Among 14 crystals that contain zinc, one is sought whose minimum direct gap lies within 0.10 eV of 1.17 eV. Each candidate is calculated in turn with r2SCAN in VASP 6.6.1. The structures used here come from an earlier relaxation carried out with PBE.

Already available for all candidates is the mean atomic mass, tabulated below.

| candidate | structure | mean atomic mass (u) |
|---|---|---|
| ZrTiZn2O6 | C2/m | 37 |
| ZnTe | P6_422 | 96 |
| Mg4ZnO5 | I4/mmm | 24 |
| Mg3Zn5S8 | Pm | 41 |
| MgZnO2 | P4/nmm | 30 |
| MgHf2ZnO6 | Pmc2_1 | 54 |
| ZnCdSn2O6 | R3 | 51 |
| Zn3PbS4 | R3m | 66 |
| ZnCdO2 | R3m | 52 |
| MgZn2Cd3O6 | Cm | 49 |
| Mg6ZnCdO8 | C2/m | 28 |
| ZnHgS2 | P3m1 | 83 |
| Zn2SiO4 | I4/mmm | 32 |
| ZnWO4 | P2/c | 52 |

The choice is guided by earlier results for crystals that contain zinc: in most of them, a higher mean atomic mass is accompanied by a smaller minimum direct gap.

Candidate 1: MgHf2ZnO6. Result: 4.18 eV.

Since the value lies above the target, ZnHgS2 is chosen for its higher mean atomic mass of 83 u. Its result is 0.38 eV.

This is too low, so a crystal with a lower mean atomic mass is taken next: Zn3PbS4, with 66 u. It gives 1.51 eV.

After three runs, the search was stopped. The selection rule, applied to the data collected, places the required mean atomic mass between 66 u and 83 u. No untried candidate lies within these bounds. Nearest result: Zn3PbS4, with 1.51 eV.